# Screening crystals of space group C2/m by formation energy

Among 15 crystals of space group C2/m, I looked for one with a formation energy of -1.52 eV/atom to within 0.09 eV/atom, running AM05 in SIESTA on one candidate after the other. Earlier calculations already provide the volume per atom of all candidates:

```
candidate   volume per atom (Å³)
Ge4Te2SeS                 23.435
SrCaMg4Sb4                29.230
Pb4Te2SeS                 30.713
Ag2Au3Sn                  17.812
LaNbPb2O6                 15.509
LaNbSn2O6                 15.597
Hf5N5O2                   11.412
ScIn2Cu3O6                13.552
Hf5P5O2                   16.077
Y2Hf2O7                   16.036
Hf5As5O2                  16.822
Ta2W3                     16.338
ZrTaN2                    11.062
Mg4Te2SeS                 22.700
InAgSn2                   24.170
```

In earlier results for crystals of space group C2/m, the volume per atom and the formation energy mostly rise together. A larger volume per atom therefore points to a higher formation energy, and that guides the choice.

1. The search begins with Hf5As5O2, which gives -1.41 eV/atom.
2. That is too high, so the next pick has a smaller volume per atom: Hf5P5O2, with 16.077 Å³. It gives -1.59 eV/atom.

That matches the target within the tolerance, so the search stops with this crystal.